At which volume per atom does the pressure of Au (diamond) reach -4 GPa, within 1 GPa? Calculations with RPBE in VASP answer this. The calculations can be done at 27.052, 28.281, 29.511 and 34.429 Å³ only.

At 28.281 Å³, the first run yields 4 GPa.

The value so far is too high. It is known that a smaller volume means a higher pressure. The next run therefore used 34.429 Å³ and gave -3 GPa. This meets the target of -4 GPa within the tolerance. The search ends after two runs.